The question here is which share of Ti replaced by Zr sets the mean nearest-neighbour distance of TiO (P-62m) to 2.28 Å, within 0.01 Å, and we answer it with MACE-MPA-0 calculations in MACE. The available settings are 0, 16.7, 50, 83.3 and 100 %, and no others.

At 16.7 %, the first run yields 2.07 Å. The result falls short of the target, but one run alone does not indicate the direction. A second run at 83.3 % gives 2.21 Å. The result approaches the target but does not reach it. A run further on, at 100 %, gives 2.28 Å. This is close enough to the target of 2.28 Å, which ends the search after three runs.